## Cr2As (P4/nmm): solving for the biaxial strain in the (001) plane at a given density

Question: at which biaxial strain in the (001) plane does the density of Cr2As (P4/nmm) reach 7.82 g/cm³, within 0.02 g/cm³? We answer it with calculations using LDA in Quantum ESPRESSO. The available settings are -2, -1, 0, +1 and +2 %. There are no runs at any other setting.

The first calculation, at 0 %, yields 8.03 g/cm³. Current value: too high. The physics says that stretching a crystal usually lowers its density, so the next setting is +2 %, and it yields 7.82 g/cm³. At +2 % the result is 7.82 g/cm³, within the tolerance. Done after two runs.